At which biaxial strain in the (001) plane does the volume per atom of CoPdSi2 (P2_1) reach 12.514 Å³, within 0.010 Å³? PBE calculations in VASP answer this. Runs can be done only at -1.6, -0.8, 0, +0.8 and +1.6 %.

A first calculation at 0 % yields 12.581 Å³.

So far the result is too high, and stretching a crystal usually gives it more volume. The search therefore moves to -0.8 % and obtains 12.518 Å³. That meets the target 12.514 Å³ within the tolerance. Search complete after two runs.